At which biaxial strain in the (001) plane does the band gap of Pb2SeS (P4/nmm) come to 0.478 eV, within 0.009 eV? This is answered with HSE06@PBE in GPAW. The crystal structures had been relaxed with PBEsol before these calculations. The calculations cover only the settings -0.5, 0, +0.5 and +1 %.

The first setting is 0 %. It gives 0.560 eV. This is too high. One run does not show which way to go. So a second run is made at +0.5 %. It gives 0.617 eV. A linear estimate from the last two runs puts the target near -0.72 %. The closest available setting is -0.5 %, which gives 0.480 eV. The result is close enough to the target. The search took three runs.

For reference, the runs are listed below in the order in which they were made.

```
strain (%),band gap (eV)
0,0.560
0.5,0.617
-0.5,0.480
```